At which thickness of a film with (0001) faces does the mean nearest-neighbour distance of MgSnO3 (R-3) come to 2.0278 Å, within 0.0030 Å? Calculations with PBE in Quantum ESPRESSO 7.5 answer this. Runs are available only at the following settings: 4.8, 9.5, 14.3 and 19 Å.

The first run, at 9.5 Å, gives 2.0102 Å. The result is below the target. A second run at 4.8 Å is needed to see which way to go, and it gives 1.9535 Å. Since the last step moved away from the target, the next setting is 14.3 Å, on the other side. The result is 2.0290 Å. This satisfies the tolerance, so no further runs are needed. Total: three runs.